RbKBrF (Pmmm): the pressure required for a given band gap

For RbKBrF (Pmmm), the pressure was sought at which the band gap equals 4.563 eV, within 0.010 eV. The answer was obtained from PBEsol calculations in VASP. Calculations are restricted to the settings 0, 1, 2 and 3 GPa, and no others can be run.

At 0 GPa, the first run gave 4.445 eV. Since the first run already used an extreme setting and its value came out too low, the search could only continue in one direction. The next run was made at 1 GPa, which gave 4.562 eV. This lies within the tolerance, and the search was stopped after two runs.